The aim was to find, among 11 crystals that contain strontium, one whose heat capacity at 300 K is 23.8 J/(K·mol of atoms) to within 0.3 J/(K·mol of atoms), calculating candidates one after another with PBEsol in VASP. Earlier calculations provide the volume per atom for the candidates, as summarised in the table.

| candidate | structure | volume per atom (Å³) |
|---|---|---|
| SrAl4 | I4/mmm | 21.8 |
| Sr6BiSbN2 | Fm-3m | 27.5 |
| SrSi2 | P4_332 | 22.8 |
| SrHCl | P4/nmm | 18.9 |
| Ba3SrCl8 | Pm-3m | 30.5 |
| SrCo2Si2 | I4/mmm | 15.9 |
| SrGa4 | Fmmm | 20.6 |
| SrRh2 | cubic Laves | 18.5 |
| Sr3SbN | Pm-3m | 27.2 |
| SrTl | CsCl type | 32.6 |
| SrH2 | fluorite | 16.2 |

Among crystals that contain strontium, a larger volume per atom has mostly gone with a higher heat capacity at 300 K in earlier results, and this guides which candidate to try. The first candidate is SrTl, whose heat capacity at 300 K comes out as 25.8 J/(K·mol of atoms). Too high, so a smaller volume per atom was needed next. Sr6BiSbN2, with a volume per atom of 27.5 Å³, yields 24.0 J/(K·mol of atoms). This is within the tolerance, so the crystal sought has been found after two runs.